Pressure as a handle on the lattice parameter c of Sc2SeO2 (I4/mmm)

The question is at which pressure the lattice parameter c of Sc2SeO2 (I4/mmm) reaches 11.06 Å, within 0.03 Å. I answered it with rev-vdW-DF2 calculations in VASP. The calculations can only be done at 0, 5, 10 and 15 GPa. Any answer has to come from that set.

The first setting tried is 10 GPa, which gives 10.90 Å. The current value is too low, and pressure usually shortens the lattice parameters. That makes 5 GPa the sensible next step. It gave 11.08 Å. That sits within the tolerance of the target, so no further runs are needed. Total: two runs.